**Strain along [100] under uniaxial stress as a handle on the volume per atom of LaCuSeO (P4/nmm)**

In this exercise, the strain along [100] under uniaxial stress is varied until the volume per atom of LaCuSeO (P4/nmm) lies within 0.01 Å³ of 17.31 Å³. The volume per atom is calculated with PBEsol in VASP 6.6.1. The settings that can be run are -2, -1, 0, +1 and +2 %, and nothing in between.

A first calculation at 0 % yields 17.43 Å³. So far the result is too high, and it is known that stretching a crystal usually gives it more volume. The search therefore continues with -1 % and obtains 17.37 Å³. Taking a straight line through the last two points, the target falls at about -2.0 %. Running at the nearest setting, -2 %, gives 17.30 Å³. The target of 17.31 Å³ is now met within the tolerance, and the search is complete.

In the table that follows, the runs described above are given in the same order as they were run.

```
strain (%)  volume per atom (Å³)
0                          17.43
-1                         17.37
-2                         17.30
```